To find the pressure for which the volume per atom of Au (fcc) equals 17.356 Å³ within 0.040 Å³, we run a series of EAM calculations in LAMMPS. Runs are only possible at the following settings: 0, 2.5, 5 and 7.5 GPa.

We start at 0 GPa, which gives 17.906 Å³. So far the value is too high. Since pressure lowers the volume per atom, the next run moves to the side that this points to, with 2.5 GPa, and gives 17.616 Å³.

From a linear estimate based on the last two runs, the target lies at about 4.7 GPa. Running at 5 GPa, the nearest available setting, yields 17.354 Å³. Since this lies within the tolerance, no further runs are needed.